## A crystal with the target surface energy among films with (11-20) faces

The question is which of 11 films with (11-20) faces reaches a surface energy of 1.58 J/m² within 0.05 J/m². Each candidate gets its own SevenNet-0+D3(BJ) calculation in SevenNet. For reference, here is the mean nearest-neighbour distance of every candidate from earlier calculations.

| candidate | crystal structure | film | mean nearest-neighbour distance (Å) |
|---|---|---|---|
| ZnCdSe2(11-20) | P3m1 | 8.3 Å | 2.4810 |
| MgSiN2(11-20) | P3m1 | 4.7 Å | 1.7714 |
| AlInCdO4(11-20) | R3m | 6.7 Å | 1.9769 |
| ZnSiN2(11-20) | R-3m | 4.2 Å | 1.8912 |
| GaAlP2(11-20) | P3m1 | 7.7 Å | 2.3329 |
| Ga2CuAgO4(11-20) | P-6m2 | 7.5 Å | 1.9176 |
| GaAlSb2(11-20) | P3m1 | 8.7 Å | 2.6450 |
| Ga5As3P2(11-20) | R3m | 7.9 Å | 2.3809 |
| MgHgTe2(11-20) | R3m | 6.9 Å | 2.7675 |
| Mg2ZnCdS4(11-20) | P3m1 | 6.0 Å | 2.3720 |
| LiNbO3(11-20) | R3c | 10.4 Å | 1.8980 |

The choice is guided by earlier results for films with (11-20) faces, where a larger mean nearest-neighbour distance has mostly come with a lower surface energy.

For GaAlP2(11-20), the first candidate, I get 0.99 J/m².

That is too low, so I take a crystal with a smaller mean nearest-neighbour distance: AlInCdO4(11-20), with 1.9769 Å. It gives 0.98 J/m².

AlInCdO4(11-20) did not behave as the rule of thumb predicts and moved the value away from the target. I conclude that the mean nearest-neighbour distance is not everything and continue. To bring the value up I go to a smaller mean nearest-neighbour distance: MgSiN2(11-20) at 1.7714 Å gives 1.60 J/m².

This is the crystal I was looking for.